The goal is a density of 7.93 g/cm³ for ZrCo6Si3Ge3 (P-6m2), within 0.01 g/cm³. We vary the pressure and calculate each setting with r2SCAN in VASP. We pick the answer from 0, 1.5, 3 and 6 GPa, because those are the only settings we can run.

We start at 0 GPa and get 7.71 g/cm³.

So far the result is too low. We know that pressure raises the density, so the next run uses 3 GPa and gives 7.82 g/cm³.

A straight line through the last two runs reaches the target at about 6.0 GPa. The nearest available setting is 6 GPa, which gives 7.93 g/cm³.

The result falls within the tolerance, and we stop after three runs.